At which biaxial strain in the (0001) plane does the volume per atom of Nb5N6 (P6_3/mcm) reach 10.902 Å³, within 0.050 Å³? r2SCAN calculations in VASP answer this. Runs are possible at -3, -1.5, 0, +1.5 and +3 %, and at no other setting.

The search begins at 0 %, which gives 11.115 Å³. The current result is too high. We use the fact that stretching a crystal usually gives it more volume and choose -1.5 % as the next setting. This run gives 10.880 Å³. The result meets the target 10.902 Å³ within the tolerance, and we stop here after two runs. Between the runs, an interpolation places the exact value of 10.902 Å³ near -1.36 %.